At which share of Pb replaced by Ge does the mean nearest-neighbour distance of PbSe (rock salt) attain 3.0507 Å, within a tolerance of 0.0100 Å? This question is addressed by PBE calculations in GPAW 26.7.0. The available runs are restricted to settings of 0, 25, 50, 75 and 100 %.

We begin at 75 %, which gives 2.9106 Å. The result falls short of the target. As the direction of the dependence is not yet known, a further run at 25 % is performed, yielding 3.0484 Å. The result agrees with the target of 3.0507 Å within the tolerance, which concludes the search.